**Which strain along [010] under uniaxial stress brings the minimum direct gap of Zr3GeO8 (Pmmm) to its target value**

The question for this part of the work was at what strain along [010] under uniaxial stress the minimum direct gap of Zr3GeO8 (Pmmm) comes to 1.183 eV, within 0.007 eV. We answered it with PBE calculations in VASP 6.6.1. Our runs are restricted to 0, +1, +2 and +3 %, which means any answer must come from among these points.

A first run at 0 % yielded 1.265 eV. After the first run, made at an extreme of the range, came out too high, the direction of the search was fixed, and the following run at +2 % produced 1.195 eV. The direction was right but the step was too small, so the following run went further, to +3 %, where we found 1.162 eV. The settings +2 % and +3 % are neighbours, and the target of 1.183 eV lies between their results, yet both miss it by more than the tolerance allows. The closest result came from +2 %, at 1.195 eV, and a linear interpolation suggests the target would be reached at about +2.4 %.